# Finding the biaxial strain in the (100) plane at which FeNi (P4/mmm) reaches a target volume per atom

This search varies the biaxial strain in the (100) plane for FeNi (P4/mmm) until its volume per atom comes within 0.040 Å³ of 11.107 Å³. Each run uses EAM in LAMMPS. Runs are possible only at -1.5, 0, +1.5 and +3 %.

We start at 0 % and get 11.334 Å³.

With the value too high, the search turns to -1.5 %, because stretching a crystal usually gives it more volume. The run gives 11.110 Å³. With this result inside the tolerance, the search ends. It takes two runs in all.